**Selecting from crystals of space group R32 that contain oxygen on the basis of minimum direct gap**

This study searches 11 crystals of space group R32 that contain oxygen for a minimum direct gap of 5.592 eV within 0.200 eV. Each candidate is evaluated in turn with mBJ as implemented in VASP. The calculations employ structures relaxed in advance with PBE. The candidates and their known values of the mean atomic mass are given in the following table.

| candidate | mean atomic mass (u) |
|---|---|
| SiO2 | 20.03 |
| Mg2SiCO6 | 18.47 |
| RbBe2BO3F2 | 22.26 |
| RbZn2BO3F2 | 34.78 |
| ScGaO3 | 32.54 |
| Sr2SiCO6 | 31.13 |
| RbMg2BO3F2 | 25.65 |
| AlGaO3 | 28.94 |
| AlInO3 | 37.96 |
| RbCd2BO3F2 | 45.23 |
| RbHg2BO3F2 | 64.83 |

For crystals of space group R32 that contain oxygen, earlier data suggest that the minimum direct gap is mostly smaller where the mean atomic mass is higher, which is used to direct the search.

We begin with AlInO3, for which the minimum direct gap is 4.344 eV.

Since the result lies below the target, the next candidate should have a lower mean atomic mass. The choice is Sr2SiCO6 (31.13 u), giving 6.113 eV.

A straight line through the last two results places the target at a mean atomic mass of about 33.14 u. Of the remaining candidates, ScGaO3 (32.54 u) comes closest and gives 5.654 eV.

Agreement with 5.592 eV is achieved within the tolerance, identifying this crystal as the one sought.